Suppose we need the volume per atom of HfPtS4 (P2/m) to be 20.326 Å³, within 0.030 Å³. Calculations with optB86b-vdW in VASP 6.6.1 tell us which biaxial strain in the (100) plane achieves this. Calculations are available only at the following settings: -1, 0, +1 and +2 %.

The search opens with a run at −1 %, which gives 20.117 Å³.

The value so far is too low. Since stretching a crystal usually gives it more volume, the next setting to try is +1 %, which gives 20.562 Å³.

Drawing a straight line through the two most recent results, the target lies at roughly −0.1 %. At the nearest setting, 0 %, the result is 20.341 Å³.

That is close enough to the target of 20.326 Å³, and the search stops.